## A crystal with a chosen volume per atom among crystals of space group P-3m1

To find, among 12 crystals of space group P-3m1, the one with a volume per atom of 20.593 Å³, within 0.800 Å³, I calculated the candidates one by one using PET-MAD-S 1.6 in UPET 0.3.1.

The table below lists the mean atomic mass of each candidate, which was already known.

| candidate | mean atomic mass (u) |
|---|---|
| ZrTi | 69.5 |
| La3Cd2Hg | 140.4 |
| Hg6Te5Se | 160.0 |
| SrAl2Ga2 | 56.2 |
| TaMoN2 | 76.2 |
| K2AgI3 | 94.5 |
| Mg3P2 | 27.0 |
| Be2CdN2 | 31.7 |
| BaCaGa4P4 | 58.0 |
| Li2CuBr3 | 52.9 |
| Cs2PdC2 | 79.3 |
| ZrMo2N3 | 54.2 |

Since earlier results for crystals of space group P-3m1 show that a higher mean atomic mass mostly comes with a larger volume per atom, I let this guide the choice. To begin with I took Mg3P2, which gave 19.392 Å³. To bring the value up, the next candidate needed a higher mean atomic mass, so I took Be2CdN2 (31.7 u), which gave 8.875 Å³. Contrary to the rule of thumb, Be2CdN2 took the value further from the target, which shows that the mean atomic mass does not decide everything. The search went on nonetheless. Being too low, the result pointed to a crystal with a higher mean atomic mass. That was Cs2PdC2, at 79.3 u, with a result of 29.363 Å³. The last two results, joined by a straight line, point to a mean atomic mass of about 58.9 u. Among the remaining crystals BaCaGa4P4 is closest, with 58.0 u, and it gave 22.288 Å³. A linear estimate from the last two results gives a mean atomic mass of roughly 52.9 u, so I took Li2CuBr3, the nearest of those left at 52.9 u, and got 19.983 Å³. That matches 20.593 Å³, so this crystal is the one the search was after.